Among 14 crystals that contain phosphorus, we look for one with an estimated Vickers hardness of 7.32 GPa, within 0.20 GPa. The estimated Vickers hardness is calculated with PBEsol in VASP 6.6.1 for one candidate after another.

Earlier calculations have already provided the mean nearest-neighbour distance for all candidates. They are collected in the following table.

| candidate | structure | mean nearest-neighbour distance (Å) |
|---|---|---|
| AlBP2 | R3m | 2.076 |
| AlIn2AsP2 | I-4m2 | 2.484 |
| Al3GaP4 | P-43m | 2.365 |
| In3SbAsP | Cm | 2.611 |
| Al2InAsP2 | Cm | 2.407 |
| In6As5P | P3m1 | 2.614 |
| AlInP2 | R3m | 2.407 |
| Al7Sb2As4P | R3m | 2.471 |
| In3SbP2 | P3m1 | 2.605 |
| Al2BAs2P | I-4m2 | 2.257 |
| Ga4SbAsP2 | P-42m | 2.425 |
| GaInAsP | R3m | 2.469 |
| AlInSbP | P-4m2 | 2.541 |
| GaAlP2 | I-42d | 2.361 |

Earlier results for crystals that contain phosphorus show that those with a larger mean nearest-neighbour distance mostly have a lower estimated Vickers hardness. We use this to guide the choice. Starting with AlIn2AsP2, we obtain 5.05 GPa. The value lies below the target. Moving to a smaller mean nearest-neighbour distance, we calculate GaAlP2, whose mean nearest-neighbour distance is 2.361 Å, and get 7.42 GPa. The search is finished, since this crystal comes close enough to 7.32 GPa. It took two runs.